Mean nearest-neighbour distance of Cr3Si (Pm-3n) as a function of biaxial strain in the (110) plane

At which biaxial strain in the (110) plane does the mean nearest-neighbour distance of Cr3Si (Pm-3n) reach 2.328 Å, to within 0.002 Å? Calculations with PET-OMat-S in UPET 0.3.1 answer this. The available settings are -2, -1, 0, +1 and +2 %, and no others.

A first run is made at 0 %. It gives 2.323 Å. So far the result is too low. It is known that stretching a crystal usually moves its atoms apart. The search therefore moves to +2 %, which gives 2.334 Å. A straight line through the two latest points meets the target at roughly +0.9 %. Next is +1 %, the nearest available, giving 2.328 Å. This is close enough, and the search ends.